This entry tracks a search for the strain along [001] under uniaxial stress that brings the volume per atom of IrRuSi2 (P4/mmm) to 13.275 Å³, within 0.004 Å³, using PBE calculations in SIESTA. Calculations are available only at the following settings: -1.5, 0, +1.5 and +3 %.

The first run, at 0 %, gives 13.217 Å³.

The value so far is too low. Since stretching a crystal usually gives it more volume, the next setting to try is +1.5 %, which gives 13.277 Å³.

That meets the target within the tolerance, which ends the search after two runs.

Interpolation between the runs gives about +1.45 % as the setting for exactly 13.275 Å³.